Candidates for a given minimum direct gap from films that contain selenium

We look for a crystal among 9 films that contain selenium whose minimum direct gap is 0.67 eV, to within 0.04 eV. Each candidate is calculated in turn, using PBEsol in Quantum ESPRESSO. The table below gives the mean nearest-neighbour distance of each candidate, taken from earlier calculations.

| candidate | crystal structure | film | mean nearest-neighbour distance (Å) |
|---|---|---|---|
| Sb4Te3Se3(110) | P-1 | 7.0 Å | 2.691 |
| MgCd4Te2Se3(11-20) | R3m | 8.8 Å | 2.620 |
| Pb6Te5Se(10-10) | P-3m1 | 3.9 Å | 2.931 |
| ZnCd4Se2S3(100) | Imm2 | 8.2 Å | 2.430 |
| ZnBe3Se2S2(11-20) | R3m | 5.4 Å | 2.122 |
| Zn5Te4Se(100) | I-4 | 14.2 Å | 2.505 |
| Hg5Te3Se2(11-20) | R3m | 4.5 Å | 2.655 |
| MgZn2Se3(010) | Imm2 | 12.2 Å | 2.428 |
| Ti4SeO7(100) | – | 12 Å, Se at the surface | 1.880 |

For films that contain selenium, earlier results link the mean nearest-neighbour distance and the minimum direct gap. Where the mean nearest-neighbour distance is larger, the minimum direct gap is mostly smaller. This guides the selection.

The calculation for ZnBe3Se2S2(11-20) comes first. It yields 1.81 eV. Too high, so we move to a larger mean nearest-neighbour distance. The candidate is Pb6Te5Se(10-10), at 2.931 Å. The calculation yields 0.44 eV. From a linear estimate through the last two points, the target lies at a mean nearest-neighbour distance of about 2.795 Å. Sb4Te3Se3(110), at 2.691 Å, comes closest and returns 0.69 eV. The tolerance is met by this crystal. The search took three runs in total.